The aim is to find the biaxial strain in the (001) plane giving CaO (rock salt) a density of 3.35 g/cm³, accurate to 0.01 g/cm³. Each run is a rigid-ion Morse calculation in LAMMPS. The runs are restricted to 0, +1.2, +2.4 and +3.6 %. No other settings can be used.

The first run, at 0 %, gives 3.42 g/cm³. So far the result is too high, and we know that stretching a crystal usually lowers its density. That points to +1.2 % as the next setting. It gives 3.35 g/cm³. The result lies within the tolerance, which ends the search after two runs.